The target is a mean nearest-neighbour distance of 3.188 Å ± 0.010 Å for K2BrCl (P4/mmm). The required pressure is found from PBE runs in VASP. The accessible settings are restricted to 0, 1.5, 3 and 4.5 GPa.

A first calculation at 0 GPa yields 3.278 Å. The result so far is too high. Given that pressure usually brings the atoms closer together, 3 GPa is run next and yields 3.125 Å. From a straight line through the last two points, the target lies near 1.8 GPa. The run at 1.5 GPa, closest to it, yields 3.189 Å. The result lies within tolerance, so the search stops after three runs.